The aim is to find, among 11 crystals that contain aluminium, a crystal whose minimum direct gap is 1.9 eV to within 0.1 eV. Candidates were calculated one after another using LDA in Elk. Before these calculations, all structures were relaxed with PBE. The known mean atomic masses of the candidates are as follows.

\begin{tabular}{lrr}
\hline
candidate & structure & mean atomic mass (u) \\
\hline
Al4SbAs3 & P-43m & 57 \\
Al3BiSb2 & I-4m2 & 89 \\
TaAlO4 & Cmmm & 45 \\
AlInAsP & Pmm2 & 62 \\
Al3GaP4 & P-43m & 34 \\
GaAlSb2 & P-4m2 & 85 \\
Ga3AlAs4 & P-4m2 & 67 \\
InAlN2 & P3m1 & 42 \\
AlAs & wurtzite & 51 \\
AlH3 & R-3c & 8 \\
AlGa2As3 & I-4m2 & 65 \\
\hline
\end{tabular}

In earlier results for crystals that contain aluminium, crystals with a higher mean atomic mass have mostly shown a smaller minimum direct gap. This observation is used to choose among the candidates.

1. Starting with AlAs, the result is 1.6 eV.
2. To raise the result, a candidate with a lower mean atomic mass is needed. InAlN2, at 42 u, gives 0.9 eV.
3. Against the rule of thumb, InAlN2 takes the result further from the target. This indicates that the mean atomic mass does not account for everything, and the search is continued. As the result falls short of the target, the search moves to a lower mean atomic mass. The next candidate, AlH3 (8 u), yields 1.9 eV.

This crystal meets the target within the tolerance and is the one sought.